Finding the right biaxial strain in the (001) plane for a chosen strain normal to the plane in FePS3 (C2/m)

At which biaxial strain in the (001) plane does the strain normal to the plane of FePS3 (C2/m) reach 0.6 %, within 0.1 %? Calculations with rev-vdW-DF2 in VASP can answer this. Runs were possible at a fixed set of settings only. These were -2.4, -1.2, +1.2 and +2.4 %.

At +1.2 %, the calculation gives -0.6 %.

The search tries -2.4 % next and gets 1.2 %. The reason for this choice is simple. The value was too low, and a crystal that is stretched in a plane usually gets thinner across it.

A linear estimate from the last two results points to about -1.2 %. We run the closest setting, -1.2 %, and get 0.7 %.

Done. At -1.2 %, we get 0.7 %. In total, the search needed three runs.